Aim: find the pressure at which TaNbN2 (Pmm2) has a lattice parameter a of 2.891 Å, within 0.002 Å. Calculations with revPBE in SIESTA. Only the following settings are open for runs: 0, 5, 10 and 15 GPa.

Initial setting 0 GPa. Result: 2.903 Å.

Current value: too high. Since pressure usually shortens the lattice parameters, the next setting is 10 GPa. Result: 2.878 Å.

Straight-line estimate: 4.8 GPa. Next run at the nearest available setting, 5 GPa. Result 2.890 Å.

The target was 2.891 Å, and this result is within tolerance. Done.

For reference, the full sequence of runs is tabulated below.

| pressure (GPa) | a (Å) |
|---|---|
| 0 | 2.903 |
| 10 | 2.878 |
| 5 | 2.890 |